The target is a band gap of 3.24 eV for ScGaO3 (R32), with a tolerance of 0.04 eV. The biaxial strain in the (0001) plane is varied between runs, each calculated with PBE in the unnamed plane-wave code. At settings other than -2.4, -1.2, 0, +1.2 and +2.4 %, no runs could be done.

Starting at 0 %, one obtains 3.71 eV.

As the value is too high and its dependence on the setting is not yet known, a second calculation is performed at -1.2 %. It yields 3.85 eV.

The last step went in the wrong direction. The next run is therefore at +1.2 %, on the other side, and gives 3.49 eV.

A straight line through the last two runs reaches the target at about +2.9 %. The nearest available setting is +2.4 %, which gives 3.23 eV.

This result is close enough to the target of 3.24 eV, so the search stops here, after four runs in total.